## On the number of layers required for a given band gap of MoS2 (R3m)

The aim is to find the number of layers at which the band gap of MoS2 (R3m) equals 1.1 eV, within a tolerance of 0.1 eV. The calculations use LDA in FLEUR. These calculations start from structures that had already been relaxed with rVV10. The set of settings at which calculations were possible is limited to 1, 2, 3 and 4 layers.

Calculated at 3 layers, the value is 0.9 eV. This falls below the target. A second calculation, at 2 layers, is needed to determine the direction of change, and it gives 1.1 eV. With this result inside the tolerance, the search is complete after two runs.